This search looks for the biaxial strain in the (001) plane that gives Al3Cu2Ag (Fmm2) a density of 5.909 g/cm³, allowing 0.009 g/cm³. All runs are done in VASP 6.6.1 with r2SCAN. The settings at which a run can be performed are -0.8, 0, +0.8 and +1.6 %, and no intermediate values are available.

Run 1 is made at −0.8 %. Result: 5.977 g/cm³. +0.8 % is chosen next because the value so far is too high and stretching a crystal usually lowers its density. It gives 5.890 g/cm³. Between −0.8 % and +0.8 % the value crosses the target. At 0 % the result is 5.933 g/cm³. Final state of the search: no setting within the tolerance. The results for the neighbouring settings 0 % and +0.8 % enclose 5.909 g/cm³. Of the two, +0.8 % comes closest, at 5.890 g/cm³. The straight-line estimate for reaching the target is about +0.45 %.